**Screening phosphorus-doped crystals for a target substitution energy**

Which of 9 phosphorus-doped crystals reaches a substitution energy of -0.670 eV, within 0.100 eV? Candidates are calculated one after another with r2SCAN in VASP.

The change in volume per atom of each candidate is known from earlier calculations and is listed below.

```
candidate,crystal structure,defect,change in volume (%)
CuAgS,Pnma,"P-doped, cell of 24 atoms",1.76
Si2Ge,P3m1,"P-doped, cell of 24 atoms",-0.89
VC,rock salt,"P-doped, cell of 32 atoms",3.48
Mg2Zn2Se3S,P3m1,"P-doped, cell of 32 atoms",0.62
Si13Ge3,Cm,"P-doped, cell of 32 atoms",-0.56
PbSe,rock salt,"P-doped, cell of 32 atoms",-1.31
TiTaC2,R-3m,"P-doped, cell of 28 atoms",3.34
SrCaO2,R-3m,"P-doped, cell of 28 atoms",5.33
Ti3Sb,Pm-3n,"P-doped, cell of 32 atoms",-1.92
```

The choice is guided by earlier results for phosphorus-doped crystals: where the change in volume per atom is larger, the substitution energy is mostly higher as well. P-doped Si2Ge is calculated first and gives 0.402 eV. The value is too high. P-doped Ti3Sb, whose change in volume per atom is smaller at -1.92 %, gives -0.692 eV. The target is met within the tolerance, and this crystal ends the search.